We want to find the biaxial strain in its plane at which SnSO4 (single layer) has a film height of 4.871 Å, give or take 0.008 Å. The runs use PBEsol in GPAW. The choice is limited to -1, -0.5, 0, +0.5 and +1 %. Runs at other settings are not possible.

The first run, at -0.5 %, gives 4.885 Å.

Too high so far. We need a second point to see the trend, and a run at 0 % gives 4.846 Å.

The search ends without a match. The target of 4.871 Å falls between the results for -0.5 % and 0 %, which are neighbours among the available settings, yet both miss it by more than the tolerance. Of the two, -0.5 % comes closest at 4.885 Å. Interpolating linearly, the target would be reached at about -0.32 %.